The aim is to find which of 10 crystals of space group R3 has a formation energy of −2.6009 eV/atom, within 0.0800 eV/atom. The formation energy is calculated for one candidate at a time with PBEsol in Quantum ESPRESSO 7.5.

The table below lists the volume per atom of each candidate, taken from earlier calculations.

\begin{tabular}{lr}
\hline
candidate & volume per atom (Å³) \\
\hline
Li2TaVO6 & 9.9 \\
NaV2HO6 & 10.8 \\
WGe3Pb3O12 & 17.1 \\
Hf2ZnGeO6 & 12.1 \\
ScAl3O6 & 9.2 \\
LiV2HO6 & 9.3 \\
LiHgAs3O6 & 19.0 \\
KV2HO6 & 12.3 \\
NbV3W2C3 & 11.7 \\
NiIr3Si4 & 12.7 \\
\hline
\end{tabular}

The choice was guided by earlier results for crystals of space group R3, in which a larger volume per atom mostly comes with a higher formation energy.

The first candidate is NbV3W2C3, with a formation energy of −0.4237 eV/atom. Since the value is too high, the next candidate should have a smaller volume per atom. ScAl3O6 (9.2 Å³) is chosen and gives −3.1956 eV/atom. A straight line through the last two results puts the target at a volume per atom of about 9.7 Å³. Of the crystals left, Li2TaVO6 comes nearest, at 9.9 Å³, and gives −2.5496 eV/atom. The search ends here, as this crystal fits the target. In total, three runs were made.